For Ti2ZnNiO6 (R3), at which strain along [1-100] under uniaxial stress does the volume per atom come to 10.456 Å³ within 0.005 Å³? This is settled by SevenNet-0 calculations in SevenNet 0.13.0. Runs can only be done at -3, -2, -1 and 0 %. Nothing in between is available.

Starting at -3 %, the result is 10.425 Å³. -1 % was chosen next because stretching a crystal usually gives it more volume and the last value was too low. It comes out at 10.490 Å³. A straight line through the last two runs reaches the target at about -2.0 %. The nearest setting available is -2 %, which gives 10.458 Å³. Inside the tolerance, so no further runs are needed. Three runs in all.